This brief seeks the biaxial strain in the (001) plane that brings the band gap of BaSrTi2O6 (Fm-3m) to 1.67 eV within 0.01 eV, using PBE in VASP 6.6.1. Calculations are restricted to 0, +1.5, +3 and +4.5 %, with no values in between.

The first run, at 0 %, gives 1.75 eV. The first run used a setting at one end of the available range, and its value was too high. Only settings on one side therefore remain, and the next is +3 %, which gives 1.59 eV.

The straight line through the two most recent runs meets the target at about +1.5 %. At +1.5 %, the nearest setting, the result is 1.67 eV. That meets the target of 1.67 eV within the tolerance, and the search stops after three runs.